### Finding a chosen mean nearest-neighbour distance among crystals that contain hydrogen

Using the unnamed code with PBE, candidates among 14 crystals that contain hydrogen are calculated one by one until one has a mean nearest-neighbour distance of 2.034 Å, within 0.020 Å. The mean atomic mass, already known, is listed for each candidate:

```
candidate           mean atomic mass (u)
Zr2VCoH6 (Amm2)                     29.8
Cu2HN (R3m)                         35.5
NaHClF (R3m)                        19.6
YHO (Fddd)                          35.3
RbPH2O4 (P2_1/c)                    22.8
BaSrH3Se6N (P-62c)                  59.7
TiFe2SnH2 (Amm2)                    46.7
Ga2P3H3O9 (P6_3/m)                  22.3
RbNaH2O2 (Pm)                       23.7
Fe2P3H3O9 (P6_3/m)                  20.7
BaHfH6 (R-3m)                       40.2
KNaH2Se2 (Pm)                       37.0
Ba2CoH6O6 (P2_1/c)                  29.0
NaHO (Cmcm)                         13.3
```

Guide for the choice: in earlier results for crystals that contain hydrogen, mean atomic mass and mean nearest-neighbour distance mostly rise together.

For Zr2VCoH6, taken first, the mean nearest-neighbour distance is 1.788 Å. To bring the value up, BaHfH6 is chosen (mean atomic mass 40.2 u, higher). Result: 2.041 Å. That matches. Search done after two runs.